**Matching a prescribed shear modulus within a set of crystals that contain scandium**

The aim is a shear modulus of 17 GPa (within 3 GPa) among 12 crystals that contain scandium. PET-OMat-S calculations in UPET treat one candidate at a time.

Previously calculated values of the formation energy for all candidates are collected in the table that follows.

```
candidate   structure  formation energy (eV/atom)
LaSc2N3         P-3m1                     −1.6175
ScAgSe2        P4/mmm                     −0.9516
CaMg4Sc         P-6m2                     −0.0205
YSc2In2N5        I4mm                     −0.9813
Sc7GaN8          R-3m                     −1.7211
Sc2Ga2InN5        R3m                     −0.7064
CaMgScGe2        Cmmm                     −0.5892
ScSb        rock salt                     −0.9314
Y2Sc2GaN5         R3m                     −1.4396
ScNi6C2S2          Pm                     −0.1910
ScGeSbSe4        Cmme                     −0.6395
Sc3N2            R-3m                     −1.5830
```

For crystals that contain scandium, earlier results show that a higher formation energy mostly goes with a lower shear modulus. This trend guides the choice of the next candidate. The calculation for Sc7GaN8 comes first and returns 122 GPa. A higher formation energy is needed, and ScNi6C2S2 (−0.1910 eV/atom) is calculated next, returning 36 GPa. Since the value is too high, CaMg4Sc is tried next, having a higher formation energy of −0.0205 eV/atom. It yields 18 GPa. With this, the crystal sought is found after three runs.